Which biaxial strain in the (110) plane gives La2CuO4 (I4/mmm) a volume per atom of 14.169 Å³, to within 0.040 Å³? Calculations with PBE in SIESTA 5.4.2 are used to find out. Consider only 0, +1.2, +2.4 and +3.6 %, since runs at any other setting are not possible here.

The run at 0 % returns 13.714 Å³.

The current result is too low. It is known that stretching a crystal usually gives it more volume. The search therefore moves to +1.2 %, which gives 13.879 Å³.

Drawing a straight line through the last two results puts the target near +3.3 %. The closest setting available is +3.6 %. It gives 14.237 Å³.

Since the target falls between the values at +1.2 % and +3.6 %, we try +2.4 %, which lies in between, and obtain 14.055 Å³.

The target 14.169 Å³ is bracketed by the adjacent settings +2.4 % and +3.6 %, but no setting gives a result within the tolerance. Of the two, +3.6 % is closer, at 14.237 Å³. A linear estimate places the target at about +3.2 %.

The runs described above are listed below in the order in which they were made.

| strain (%) | volume per atom (Å³) |
|---|---|
| 0 | 13.714 |
| 1.2 | 13.879 |
| 3.6 | 14.237 |
| 2.4 | 14.055 |